Screening crystals that contain germanium by band gap

Candidates from a set of 10 crystals that contain germanium are calculated one at a time with r2SCAN in VASP 6.6.1, until one shows a band gap of 0.520 eV within 0.100 eV. We use crystal structures that were previously relaxed with PBEsol. The table below lists the mean atomic mass of each candidate, which is known beforehand.

```
candidate          mean atomic mass (u)
Si5GeN8 (R-3m)                       23
Hf8Si7Ge (C2/m)                     106
TiNiGe (Pnma)                        60
TiGeO4 (P-3m1)                       31
ZrHfGe2O8 (C222)                     45
Ta3GeN (Cmcm)                       126
Pt3Ge2 (Cmcm)                       146
Ni3Pd3Si2Ge (P-6)                    69
Zr2HfGeO8 (P-4m2)                    47
SiGe (Pmma)                          50
```

In earlier results for crystals that contain germanium, the band gap is mostly smaller where the mean atomic mass is higher. This guides which candidate we examine next. Starting with Zr2HfGeO8, we find a band gap of 1.539 eV. This is too high, so we turn to a crystal with a higher mean atomic mass: Ni3Pd3Si2Ge, with 69 u, gives 0.000 eV. The last two results place the target at a mean atomic mass of about 62 u on a straight line. Nearest among the remaining crystals is TiNiGe (60 u), which gave 0.000 eV. This is too low, so we turn to a crystal with a lower mean atomic mass: SiGe, with 50 u, gives 0.588 eV. This crystal is the one sought, and the search ends.